Screening of aluminium-doped crystals that contain selenium for a target substitution energy

It is to be found which of 11 aluminium-doped crystals that contain selenium reaches a substitution energy of -0.61 eV to within 0.04 eV. For this, MACE-MPA-0+D3(BJ) calculations in MACE 0.3.16 are run on one candidate at a time. Earlier calculations provide the change in volume per atom of every candidate, as shown below.

```
candidate   crystal structure                                                              defect  change in volume (%)
Hf2SnSe3S3               P3m1                                          Al-doped, cell of 36 atoms                 -3.33
Sb2TeSeS                 P2/m                                          Al-doped, cell of 40 atoms                 -1.23
ZrSnSe3S                 P3m1                                          Al-doped, cell of 24 atoms                 -1.23
GaIn3Se2S2               P3m1  Al-doped, −3% biaxial strain in the (0001) plane, cell of 32 atoms                 -0.05
Hg2TeSe                   R3m                                          Al-doped, cell of 28 atoms                 -1.89
Cu2ZnSnSe4                I-4                                          Al-doped, cell of 32 atoms                 -1.57
Ga2CdSe4                  I-4                                          Al-doped, cell of 35 atoms                 -1.70
Ti2Sn2SeS7               P3m1                                          Al-doped, cell of 36 atoms                 -1.93
GaInSe2                 P-6m2                                          Al-doped, cell of 32 atoms                  0.11
Cd4Hg2SeS5               P3m1                                          Al-doped, cell of 36 atoms                 -1.34
ZrSe2               CdI2 type                                          Al-doped, cell of 27 atoms                 -0.44
```

The selection is guided by a trend seen in earlier results for aluminium-doped crystals that contain selenium: where the change in volume per atom is larger, the substitution energy is mostly higher as well.

A first calculation was made for Al-doped Hf2SnSe3S3, giving -0.88 eV. Since the result was too low, Al-doped Ti2Sn2SeS7 was chosen next for its larger change in volume per atom of -1.93 %. A value of -1.07 eV was obtained. Contrary to the rule of thumb, Al-doped Ti2Sn2SeS7 gave a value further from the target, which shows that the change in volume per atom does not decide the matter alone. The search was then continued. To bring the result up, a candidate with a larger change in volume per atom is needed. The next calculation is for Al-doped Ga2CdSe4, with a change in volume per atom of -1.70 %, and gives -0.61 eV. Since this crystal meets the target, it is taken as the result of the search, which required three runs.